At which biaxial strain in the (0001) plane does the density of MgZn2O3 (P3m1) come to 4.85 g/cm³, within 0.01 g/cm³? Calculations with PBEsol in the unnamed plane-wave code are used to answer this. Runs can be performed at -3, -2, -1 and 0 %, and at no other setting.

Starting at 0 %, the calculation returns 4.76 g/cm³. It is known that stretching a crystal usually lowers its density. As the value was too low, the search moved to −1 %, and the result was 4.80 g/cm³. A linear estimate based on the last two runs points to about −2.2 %, and the nearest available setting, −2 %, yields 4.85 g/cm³. This meets the target within the tolerance. In total, three runs were needed.